**Finding a crystal with a set minimum direct gap among crystals that contain germanium**

Which of 10 crystals that contain germanium has a minimum direct gap of 1.155 eV, within 0.200 eV? I calculate the minimum direct gap one candidate at a time with HSE06 in VASP. I used structures that had already been relaxed with r2SCAN.

For guidance, here is the mean atomic mass of each candidate, known beforehand.

| candidate | structure | mean atomic mass (u) |
|---|---|---|
| GeSn3O8 | Cmmm | 46.4 |
| YTaSiGeO8 | I-4m2 | 41.5 |
| HfSi2GeO8 | Immm | 36.3 |
| Ge3Te2Se | I4/mmm | 92.0 |
| ZrTiGe2O6 | P4mm | 38.0 |
| SiGe5 | I-4m2 | 65.2 |
| Be2GeSnSb4 | I-4 | 87.1 |
| Sc2GeSnO7 | Cm | 35.7 |
| HfSiGeO6 | P2 | 41.7 |
| Si3GeSn2 | Imm2 | 65.7 |

For crystals that contain germanium, earlier results show mean atomic mass and minimum direct gap mostly moving in opposite directions: a higher mean atomic mass usually means a smaller minimum direct gap. I pick candidates accordingly. I start with Ge3Te2Se, which gives 0.416 eV. Since the value falls short, I move to a lower mean atomic mass and choose Be2GeSnSb4 (87.1 u). The result is 0.823 eV. Too low. I pick Si3GeSn2, with a lower mean atomic mass of 65.7 u, and get 1.266 eV. This crystal fits the requirement. Search complete.